This study searches for the biaxial strain in the (0001) plane that brings the density of BN (P-6m2) to 2.27 g/cm³, to within 0.01 g/cm³, using GFN1-xTB calculations in tblite. Runs can be performed at -3, -2, -1 and 0 %, and at no settings in between.

We start at 0 %, where the calculation yields 2.23 g/cm³. At this point the result is too low. It is known that stretching a crystal usually lowers its density. This points the search toward -1 %, where the value is 2.27 g/cm³. Since this falls within the tolerance, the search is finished.